How to pick, from crystals that contain silver, a crystal with a chosen effective electron mass

The task is to pick, from 10 crystals that contain silver, the one whose effective electron mass is 1.18 mₑ within 0.04 mₑ. We work through the candidates one by one, using PBEsol in Quantum ESPRESSO.

The following table collects the band gap of each candidate from earlier calculations.

```
candidate    structure  band gap (eV)
AgAuS             Cmcm          0.337
HfAg2MoO6          R-3          0.899
NbAg3Te2S2        Cmm2          1.047
BaMgAg2P2O8      P-3m1          2.093
Ag3AsO3            R3c          1.878
SrAg2S2          P-3m1          0.731
NaAgRe2O8          I-4          2.344
ZnAgAsO4           I-4          0.752
KAlAgF5           Pmmm          3.079
NaCu3Ag2Cl6       P31m          0.562
```

Earlier results tell us something helpful about crystals that contain silver: those with a larger band gap mostly have a larger effective electron mass. We let this guide the search.

1. The first candidate is NaAgRe2O8, and its effective electron mass comes out as 1.38 mₑ.
2. To bring the value down toward the target, we try Ag3AsO3, with a smaller band gap of 1.878 eV. The result is 1.15 mₑ.

This is within the tolerance of the target, so this crystal is the one we were looking for.